### Finding a match for a specified Debye temperature among crystals that contain selenium

We searched among 10 crystals that contain selenium for one with a Debye temperature of 216.3 K, within 3.0 K, calculating the Debye temperature with PBE+D3(BJ) in CP2K 2026.2 for one candidate at a time.

The table below lists the mean nearest-neighbour distance of each candidate, as known from earlier calculations.

```
candidate     structure  mean nearest-neighbour distance (Å)
Zn4Te3Se          P-43m                                2.559
ZnSe           wurtzite                                2.457
AlInSe3        P6_3/mmc                                2.560
ZnHgSe2            P3m1                                2.521
Cd4Te3Se          P-43m                                2.743
Cd2TeSe           P-4m2                                2.718
Cd4TeSe3          P-43m                                2.690
ZnCd2SeS2          P3m1                                2.461
LiAgSe     half-Heusler                                2.658
Cd4TeSeS2            Pm                                2.589
```

Earlier results for crystals that contain selenium link a larger mean nearest-neighbour distance to a lower Debye temperature in most cases, and this tendency served as a guide in choosing among them.

1. For the first candidate, ZnHgSe2, we obtain a Debye temperature of 179.2 K.
2. As the value lies below the target, the search continued with ZnSe, which has a smaller mean nearest-neighbour distance of 2.457 Å and gives 265.2 K.
3. A straight line through the last two results puts the target at a mean nearest-neighbour distance of about 2.493 Å. Of the candidates left, ZnCd2SeS2 comes nearest, with 2.461 Å. It gives 215.4 K.

With agreement within the tolerance, this crystal is the one sought, found after three runs.